# Finding the strain along [001] under uniaxial stress that gives ZrMo2O8 (C2/m) the density we want

At what strain along [001] under uniaxial stress does the density of ZrMo2O8 (C2/m) reach 4.29 g/cm³, to within 0.01 g/cm³? In this example we answer that question with PET-MAD-S 1.6+D3(BJ) calculations in UPET 0.3.1. We are limited to a fixed set of settings here, namely -1.6, -0.8, 0, +0.8 and +1.6 %, so no other values can be chosen.

A first run at 0 % returns 4.25 g/cm³. So far the value is too low. Since stretching a crystal usually lowers its density, the next setting to try is −1.6 %, which gives 4.30 g/cm³. This lies within the tolerance, so the search is finished after two runs. An interpolation between the runs suggests that exactly 4.29 g/cm³ lies at about −1.280 %.